## Which of the crystals that contain cadmium comes closest to the wanted effective hole mass

We want to find, among 11 crystals that contain cadmium, one whose effective hole mass is 0.562 mₑ to within 0.050 mₑ. Each candidate is calculated in turn with PBEsol in VASP. From previous calculations we already know the band gap of each candidate. These values are listed here.

```json
[
  {"candidate": "Mg2Cd2HgSe5", "structure": "R3m", "band gap (eV)": 0.396},
  {"candidate": "Cd3PbS4", "structure": "R3m", "band gap (eV)": 1.279},
  {"candidate": "MnZnCd2Te4", "structure": "Cm", "band gap (eV)": 0.578},
  {"candidate": "Mg2CdSnO4", "structure": "Imm2", "band gap (eV)": 0.755},
  {"candidate": "Cd2SeS", "structure": "I2_12_12_1", "band gap (eV)": 0.704},
  {"candidate": "Be4CdSe3S2", "structure": "I-4m2", "band gap (eV)": 1.967},
  {"candidate": "InCdSbS4", "structure": "I-4", "band gap (eV)": 0.826},
  {"candidate": "CaMg2CdO4", "structure": "Cm", "band gap (eV)": 1.779},
  {"candidate": "Cd5PbTeSe3S2", "structure": "Cm", "band gap (eV)": 0.647},
  {"candidate": "Cd2WGeO6", "structure": "R3", "band gap (eV)": 1.488},
  {"candidate": "ZnCd4Te3Se2", "structure": "Imm2", "band gap (eV)": 0.491}
]
```

To pick candidates, we rely on what earlier results for crystals that contain cadmium show: those with a larger band gap mostly also have a larger effective hole mass.

Starting with ZnCd4Te3Se2, the effective hole mass is 0.135 mₑ. Below target. A candidate with a larger band gap is taken: InCdSbS4, band gap = 0.826 eV, giving 0.649 mₑ. A straight line through the last two results puts the target at a band gap of about 0.769 eV. Of the remaining candidates, Mg2CdSnO4 comes nearest with 0.755 eV, and it gives 0.442 mₑ. The search is closed without a match. In the course of three runs, the computed results and the search rule together indicated that the crystal we want should have a band gap between 0.755 eV and 0.826 eV, yet none of the candidates still left to try has a band gap in that span. The closest we came was with InCdSbS4, at 0.649 mₑ.